This search looked for the biaxial strain in the (0001) plane at which NiTe (NiAs type) had a volume per atom of 17.68 Å³, within 0.01 Å³. All runs used PBEsol in the unnamed code. Runs were limited to -0.5, 0, +0.5 and +1 %, and the answer was sought among these settings only.

At +1 %, the first calculation gave 17.88 Å³. The value at that point was too high. Since stretching a crystal usually gives it more volume, the next run used +0.5 %, which gave 17.78 Å³. A linear estimate from the last two runs put the target at about 0.00 %, so we ran at 0 %, the closest setting available. It gave 17.68 Å³. This was within the tolerance, and the search ended there.